For GaN (wurtzite), the aim is a band gap of 3.195 eV, within 0.006 eV. The question is what strain along [11-20] under uniaxial stress gets there, and HSE06@PBE calculations in GPAW answer it. Before these calculations, the crystal structures had been relaxed with PBEsol. Here the choice is restricted: a run can be set up at 0, +0.5, +1 and +1.5 %, but nowhere else.

Starting at 0 %, the calculation gives 3.207 eV.

With the first run at a limit of the range and its value too high, the remaining candidates all lie on one side. Trying +0.5 % next gives 3.177 eV.

The search ends without a match. The settings 0 % and +0.5 % are neighbours, and the target of 3.195 eV lies between their results, yet neither comes within the tolerance. The closer of the two is 0 %, with 3.207 eV, and a straight line between the two results reaches the target at about +0.20 %.